Goal: among 17 films with (010) faces, one with a work function of 2.85 eV, within 0.05 eV. I run PBE in VASP on the candidates one after the other. Here is the mean nearest-neighbour distance of each candidate, as known from earlier work:

| candidate | crystal structure | film | mean nearest-neighbour distance (Å) |
|---|---|---|---|
| InSe(010) | Pnnm | 22.2 Å | 2.701 |
| CoIrSi2(010) | Pmc2_1 | 6.2 Å | 2.274 |
| Co4Pd(010) | Immm | 5.3 Å | 2.433 |
| GaIn2Sb2P(010) | Imm2 | 20.0 Å | 2.610 |
| PdPtSi2(010) | P2_1/m | 7.1 Å | 2.399 |
| Ni3Pd2PtSi3(010) | Amm2 | 21.3 Å | 2.364 |
| ZrP2(010) | Pnma | 7.0 Å | 2.452 |
| Ba2AlSb(010) | Amm2 | 10.5 Å | 3.162 |
| TaWMo(010) | Cmmm | 6.8 Å | 2.752 |
| IrWO4(010) | Cmmm | 13.5 Å | 1.975 |
| VRuO4(010) | Cmmm | 10.0 Å | 1.881 |
| FeCo(010) | Amm2 | 6.0 Å | 2.414 |
| NbW(010) | Cmmm | 15.9 Å | 2.762 |
| KLaAl8(010) | C2/m | 4.4 Å | 2.798 |
| Al2CuAg(010) | Cm | 5.9 Å | 2.583 |
| NiRuSi2(010) | Pmn2_1 | 10.9 Å | 2.336 |
| TaMo(010) | Cmmm | 11.7 Å | 2.748 |

I go by a trend among films with (010) faces: a larger mean nearest-neighbour distance usually comes with a smaller work function.

Starting with PdPtSi2(010), I get a work function of 4.78 eV.

To bring the value down I chose KLaAl8(010), whose mean nearest-neighbour distance of 2.798 Å is larger. Its result is 3.64 eV.

The linear estimate from the last two results is a mean nearest-neighbour distance of about 3.075 Å. The closest remaining candidate is Ba2AlSb(010), at 3.162 Å, which gives 2.83 eV.

That matches 2.85 eV within tolerance, so I have my crystal.